The aim here is to find the biaxial strain in the (0001) plane at which Mg3Al2O6 (R3m) attains a volume per atom of 10.342 Å³, to within 0.020 Å³. The answer comes from calculations with PET-MAD-S 1.6, run in UPET. Calculations are available only at the following settings: -1.6, -0.8, 0, +0.8 and +1.6 %.

At 0 %, the starting point, the calculation returns 10.451 Å³. It is well established that stretching a crystal usually gives it more volume. As the current result was too high, the setting -0.8 % was the sensible next choice, and it returned 10.336 Å³. This meets the target within the tolerance, and two runs were needed in all. Between the runs, the value should pass through exactly 10.342 Å³ at approximately -0.758 %.